Picking a crystal by degree of spin polarisation near the Fermi level from among crystals of two elements

Let's find a crystal among 9 crystals of two elements whose degree of spin polarisation near the Fermi level is 74 %, within 3 %. We run SIESTA with PBE on one candidate at a time. We start from what earlier calculations tell us about the mean nearest-neighbour distance of each candidate:

| candidate | structure | mean nearest-neighbour distance (Å) |
|---|---|---|
| CoO | rock salt | 2.129 |
| Al7Co | P-6m2 | 2.689 |
| CrAu4 | I4/m | 2.902 |
| Fe2N | P-31m | 1.909 |
| NiPt3 | Cu3Au type | 2.741 |
| CrSe | wurtzite | 2.530 |
| Al3Mo | Cu3Au type | 2.788 |
| CoPt | WC type | 2.649 |
| FeIr3 | Cu3Au type | 2.707 |

For crystals of two elements, earlier results suggest that a larger mean nearest-neighbour distance mostly goes with a lower degree of spin polarisation near the Fermi level. That tells us which candidate to try.

We begin with CrSe. The calculation gives 100 %. The result exceeds the target, so a larger mean nearest-neighbour distance is needed. Al3Mo has 2.788 Å and gives 32 %. The linear estimate from the last two results is a mean nearest-neighbour distance of about 2.629 Å. We take CoPt (2.649 Å), the closest one left, and get 66 %. Let's take stock after three runs. Going by the results so far and the rule we used to steer the search, the crystal we want should have a mean nearest-neighbour distance between 2.530 Å and 2.649 Å. None of the candidates we haven't tried yet falls in that window, so the search ends here without a match. The closest we got was CoPt, at 66 %.